Finding a target band gap in crystals that contain oxygen

The task is to find, among 14 crystals that contain oxygen, a crystal with a band gap of 3.6 eV, give or take 0.2 eV. We compute the candidates one by one with LDA in GPAW 26.7.0 with local orbitals. Before the calculations, the structures were relaxed with r2SCAN+D3(BJ). Each candidate's mean atomic mass is given here:

```
candidate            mean atomic mass (u)
CuSn5O6 (Pm)                           63
CdSn5O6 (Pm)                           67
Hg2TeO3 (Pma2)                         96
TeH2O3 (P1)                            30
H2SO4 (P2_12_12_1)                     14
TiClO (Pmmn)                           33
H2O (P4_2nm)                            6
FeC5O5 (C2/c)                          18
MgSn5O6 (Pm)                           59
MgSn3O4 (Pmm2)                         56
TeH2O4 (P2_12_12_1)                    28
H4C9N2O (C2/m)                         10
Al2Ge4O11 (P-1)                        31
ZnSn5O6 (Pm)                           63
```

Among crystals that contain oxygen, mean atomic mass and band gap mostly move in opposite directions: a higher mean atomic mass tends to mean a smaller band gap. This guides our choice.

First candidate: H2SO4, with 6.3 eV.

Too high. Next is MgSn3O4, whose mean atomic mass is higher, at 56 u. The result is 0.4 eV.

A straight line through the last two results puts the target at a mean atomic mass of about 33 u. Of the remaining crystals, TiClO comes nearest (33 u). It gives 0.0 eV.

This breaks the rule of thumb: TiClO lands further from the target. The mean atomic mass is only a rough guide. The search goes on. Since the result is too low, the next candidate has a lower mean atomic mass: FeC5O5, at 18 u, giving 3.5 eV.

That matches 3.6 eV. The search ends after four runs.